Finding the thickness of a film with (0001) faces that gives SiO2 (P3_221) a chosen band gap

Suppose we need the band gap of SiO2 (P3_221) to be 4.480 eV, to within 0.008 eV. At which thickness of a film with (0001) faces does that happen? Calculations with r2SCAN in VASP can tell us. Keep in mind that runs can only be done at the following settings: 7.3, 9.1, 10.9 and 12.7 Å.

Our first try is at 9.1 Å, and it gives 4.412 eV. Too low so far. One run is not enough to tell the direction, so the next calculation is at 10.9 Å, giving 4.452 eV.

Right direction, not far enough. So the next setting is 12.7 Å, and the result is 4.480 eV. We are now within the tolerance, which ends the search after three runs.

Below, each run from the steps above appears once, in the same order as in the text.

```
thickness (Å),band gap (eV)
9.1,4.412
10.9,4.452
12.7,4.480
```